### Selecting a crystal by mean nearest-neighbour distance from among crystals of three elements

The aim is to find, among 15 crystals of three elements, one with a mean nearest-neighbour distance of 2.2631 Å within 0.0200 Å. Candidates are calculated one by one using SevenNet-0+D3(BJ) in SevenNet.

Below, the candidates are listed together with their mean atomic mass, which is known beforehand.

| candidate | structure | mean atomic mass (u) |
|---|---|---|
| CaHfBr6 | Pmma | 87 |
| Al2GaAs3 | P3m1 | 58 |
| Li8GeO6 | R-3 | 15 |
| Al4SbAs3 | Cm | 57 |
| Ba4CaO5 | I4/mmm | 67 |
| Sb2Te2O | C2/m | 103 |
| KTaO3 | R-3 | 54 |
| MgAl2S4 | R-3m | 30 |
| RbGaO2 | Fd-3m | 47 |
| Ga4Sb3P | P-4m2 | 84 |
| Ga2AsP | R3m | 61 |
| Ga2SbAs | Pmc2_1 | 84 |
| Sc2InN3 | Immm | 41 |
| GeSnO4 | Pmn2_1 | 43 |
| Ca2NF | P-3m1 | 28 |

The search draws on a trend seen in earlier results for crystals of three elements, where a higher mean atomic mass mostly comes with a larger mean nearest-neighbour distance.

The first candidate is Ga4Sb3P, with a calculated mean nearest-neighbour distance of 2.5448 Å.

Too high. The next choice is Al4SbAs3, whose mean atomic mass of 57 u is lower, and it yields 2.4682 Å.

The result lies above the target. We therefore move to a lower mean atomic mass and try Sc2InN3 (41 u), which gives 2.2443 Å.

With this result inside the tolerance, the crystal sought has been found.